**Tuning the volume per atom of Mg2TiGeO6 (R3) by biaxial strain in the (0001) plane**

The aim here is to find the biaxial strain in the (0001) plane at which the volume per atom of Mg2TiGeO6 (R3) reaches 10.133 Å³, within 0.010 Å³. The calculations use PBEsol in VASP. Calculations were possible only at 0, +0.5, +1 and +1.5 %.

The search begins at +0.5 %, with a result of 10.066 Å³.

The value so far is too low. Since stretching a crystal usually gives it more volume, the next setting should lie on the side that corrects this, so we try +1 %, which gives 10.133 Å³.

With this result inside the tolerance, we can stop the search.